## How the thickness of a film with (001) faces can bring TiSi2 (Cmcm) to a wanted density of states near the Fermi level

In this section I look for the thickness of a film with (001) faces that brings the density of states near the Fermi level of TiSi2 (Cmcm) to 0.46 states/eV per atom, within 0.02 states/eV per atom, with calculations done in GPAW at the PBE level. Only the settings 3.6, 5.4, 7.2 and 9 Å were available for the runs.

A first run was made at 3.6 Å and gave 0.75 states/eV per atom.

Run one used an end setting and came out too high. That leaves settings on one side only. Next is 7.2 Å, which gives 0.46 states/eV per atom.

This value is sufficiently close to the target, and so no further runs were needed.